At what strain along [11-20] under uniaxial stress is the band gap of InSe (P-6m2) 0.649 eV, to within 0.010 eV? We find out with SCAN calculations in VASP 6.6.1. A prior relaxation with HSE06+D3 supplies the structures used here. Runs are possible only at 0, +1.2, +2.4 and +3.6 %.

The first run, at 0 %, gives 0.738 eV. The opening run takes an extreme setting. Its value comes out too high, so only the settings on one side stay in play. Next is +2.4 %, which gives 0.558 eV. By a straight line through the two latest runs, the target falls at about +1.2 %. The closest setting, +1.2 %, yields 0.648 eV. This meets the target of 0.649 eV within the tolerance, and the search stops.